For Ba2NbInO6 (P4/mmm), we searched for the biaxial strain in the (001) plane that brings the volume per atom to 15.02 Å³, allowing a deviation of 0.02 Å³, using PBE as implemented in Quantum ESPRESSO 7.5. Runs are available at -1, -0.5, 0, +0.5 and +1 % and at no other settings.

Our first calculation was done at −0.5 %. It yields 14.73 Å³. The value so far is too low. Since stretching a crystal usually gives it more volume, the next run moved to +0.5 %, which gave 14.91 Å³.

Following a straight line through the two most recent runs, we expect the target around +1.11 %. At +1 %, the nearest available setting, we obtain 15.01 Å³. This is close enough to 15.02 Å³ to satisfy the tolerance, and the search stops at this point.